To find the strain along [11-20] under uniaxial stress at which SiTe2 (CdI2 type) has a Fermi velocity of 5.157 ×10⁵ m/s (within 0.007 ×10⁵ m/s), calculations were run with LDA using GPAW 26.7.0. The calculations use structures that had first been relaxed with r2SCAN+D3(BJ). Calculations exist at -3, -1.5, 0, +1.5 and +3 %. Settings in between were not run.

At 0 %, the first calculation gives 5.270 ×10⁵ m/s.

This is too high. With one run it is not yet clear which way to go, so a second run is made at -1.5 %. It gives 5.354 ×10⁵ m/s.

A linear estimate from the last two runs gives about +2.0 %. The next run is therefore at +1.5 %, the nearest available setting, and the result is 5.171 ×10⁵ m/s.

The last step went the right way but not far enough, so the next run is at +3 %, further on. It gives 5.153 ×10⁵ m/s.

That lies close enough to the target of 5.157 ×10⁵ m/s, so no further runs are needed.

If one interpolates between the runs, a value of exactly 5.157 ×10⁵ m/s corresponds to about +2.67 %.